There are 9 candidates, all of them crystals that contain aluminium. We want one with a shear modulus of 44.18 GPa, accurate to 1.00 GPa. The calculations use PBE, run in GPAW 26.7.0.

Before starting, we collect the formation energy of each candidate. These results come from earlier calculations and appear in the table below.

```
candidate              formation energy (eV/atom)
LiMgAl (half-Heusler)                       0.219
AlGaInAs3 (P3m1)                           -0.336
AlPt3 (Cu3Au type)                         -0.670
AlGa3H12 (R-3m)                             0.210
Al2TlP3 (I-4m2)                            -0.340
AlNi (R-3m)                                -0.415
AlCu3 (Cu3Au type)                         -0.182
AlInF6 (R-3)                               -2.988
AlInS3 (R3c)                               -0.762
```

Among crystals that contain aluminium, a higher formation energy mostly goes with a lower shear modulus. This is known from earlier results. It helps us choose the next candidate.

A first calculation for AlNi yields a shear modulus of 62.34 GPa. This is too high. So we choose a crystal with a higher formation energy: LiMgAl, with 0.219 eV/atom. It gives 5.34 GPa. The linear estimate gives a formation energy of -0.213 eV/atom. The best match left is AlCu3, at -0.182 eV/atom. The calculation gives 44.78 GPa. This lies within the tolerance. The search therefore stops at this crystal.